Among 11 crystals of three elements, I look for one with a maximum zone-centre phonon frequency without LO shift of 556 cm⁻¹, within 20 cm⁻¹, calculating one candidate at a time with SG4 in VASP.

From earlier calculations, the candidates have the following values of mean nearest-neighbour distance.

| candidate | structure | mean nearest-neighbour distance (Å) |
|---|---|---|
| HfCdN2 | I4_1/amd | 2.200 |
| Hg3PbTe4 | P-43m | 2.874 |
| Ga3InP4 | P-43m | 2.382 |
| MgHfN2 | I4_1/amd | 2.183 |
| BaZrO3 | cubic perovskite | 2.264 |
| AlAgO2 | R-3m | 1.961 |
| MgGeN2 | I-42d | 1.921 |
| Ca2MgO3 | P-3m1 | 2.280 |
| Ga2In5Sb7 | R3m | 2.745 |
| TaNbW2 | Pmmm | 2.775 |
| Sc2ZnGa | P4/mmm | 2.866 |

The choice follows a trend from earlier results for crystals of three elements: a larger mean nearest-neighbour distance mostly comes with a lower maximum zone-centre phonon frequency without LO shift.

AlAgO2 goes first, at 692 cm⁻¹. Too high, so I move to a larger mean nearest-neighbour distance. HfCdN2 has 2.200 Å and comes out at 528 cm⁻¹. Going by a straight line through the last two results, the target lies near a mean nearest-neighbour distance of 2.159 Å. The closest remaining candidate is MgHfN2, at 2.183 Å, which gives 564 cm⁻¹. This lies within the tolerance, so the search ends with this crystal after three runs.